TaNbAs2P2 (Cm): Young's modulus against share of P replaced by Sb

This search varies the share of P replaced by Sb for TaNbAs2P2 (Cm). The target is a Young's modulus of 188.2 GPa, give or take 1.0 GPa. The calculations use PET-OMat-S in UPET. Runs are possible only at 25, 50, 75 and 100 %.

A run at 50 % comes first. It gives 181.2 GPa. Too low so far. To find the direction, we try 75 %. The result is 174.2 GPa. A straight line through the last two runs reaches the target at about 25 %. The nearest available setting is 25 %. It gives 188.6 GPa. This is within the tolerance of the target, 188.2 GPa. The search ends here, after three runs.